### Reaching a target volume per atom for SrHfCO (R3m) by adjusting the biaxial strain in the (0001) plane

Which biaxial strain in the (0001) plane gives SrHfCO (R3m) a volume per atom of 14.75 Å³? We accept any result within 0.03 Å³. To find out, we run PET-OMat-S calculations in UPET 0.3.1. Keep in mind that only a few settings are available. They are -2.4, -1.6, -0.8 and 0 %.

At -0.8 %, the first calculation yields 14.96 Å³.

The current value is too high. Here the physics helps, since stretching a crystal usually gives it more volume. The next setting is therefore -2.4 %. It gives 14.58 Å³.

The last two runs define a straight line. That line hits the target near -1.68 %. We run at -1.6 %, the nearest setting, and obtain 14.77 Å³.

This value lies within the tolerance. The search ends after three runs.

The table below lists every run described above, in the order in which it was made.

```
strain (%)  volume per atom (Å³)
-0.8                       14.96
-2.4                       14.58
-1.6                       14.77
```